This search targets a mean nearest-neighbour distance of 2.1420 Å, within 0.0020 Å, for TiMoN2 (P6_3/mmc). The variable is the biaxial strain in the (0001) plane, and LDA calculations in Quantum ESPRESSO 7.5 supply each value. Runs are available at -2, -1, 0, +1 and +2 % and at no other settings.

The search starts at 0 %, where the result is 2.1240 Å. The value so far is too low. Since stretching a crystal usually moves its atoms apart, the search moves to +2 %, which gives 2.1417 Å. This is within the tolerance of the target value, so the search ends.